## Tuning the change in volume per atom of GaBP2 (P-4m2) through the pressure

At which pressure does the change in volume per atom of GaBP2 (P-4m2) come to -5.79 %, within 0.70 %? This question is answered here with PBE calculations in GPAW 26.7.0. Only the settings 5, 10, 15 and 20 GPa were available for the runs.

I started with a run at 20 GPa, which gives -12.86 %. A value below the target was obtained in the first run, which used a setting at one end of the range. The search is therefore continued on the one remaining side, with 15 GPa. The result is -10.36 %.

A linear estimate from the last two runs puts the target near 5.9 GPa, so I chose the nearest available setting, 5 GPa, where the result is -4.09 %. A straight line through the last two runs reaches the target at about 7.7 GPa, so the next run was made at the nearest available setting, 10 GPa, which gives -7.46 %. Neither 5 GPa nor 10 GPa meets the tolerance, although the target of -5.79 % lies between their results and the two settings are neighbours. The closest result is -7.46 %, from 10 GPa. Drawing a straight line between both results gives about 7.5 GPa for the target.